We look for a crystal with a mean nearest-neighbour distance of 2.733 Å within 0.030 Å among 15 crystals of two elements. Each candidate gets its own PBEsol calculation in CP2K. Each candidate comes with a known mean atomic mass, listed below.

| candidate | structure | mean atomic mass (u) |
|---|---|---|
| TaGa3 | I4/mmm | 97.5 |
| Ta2S5 | C2/m | 74.6 |
| TaRu | CsCl type | 141.0 |
| AlPd | P2_13 | 66.7 |
| GeC | zinc blende | 42.3 |
| Ru3Ge2 | P-6m2 | 89.7 |
| La3Pt2 | R-3 | 161.4 |
| RhBi | NiAs type | 155.9 |
| NbO2 | P4_2/mnm | 41.6 |
| WMo | Cmme | 139.9 |
| AlMo3 | Pm-3n | 78.7 |
| PdGe | Pnma | 89.5 |
| CeO2 | rutile | 57.4 |
| NbO2 | I4_1/a | 41.6 |
| Si5C | P-6m2 | 25.4 |

We let earlier results guide the choice: for crystals of two elements, the mean nearest-neighbour distance is mostly larger where the mean atomic mass is higher.

We start with NbO2 (I4_1/a), which gives 1.955 Å. The value lies below the target, so the next candidate has a higher mean atomic mass: RhBi at 155.9 u, giving 2.815 Å. A linear estimate from the last two results suggests a mean atomic mass of roughly 145.0 u. The closest remaining candidate is TaRu (141.0 u), which yields 2.718 Å. This meets the target 2.733 Å, so this crystal is the one we look for. The search ends after three runs.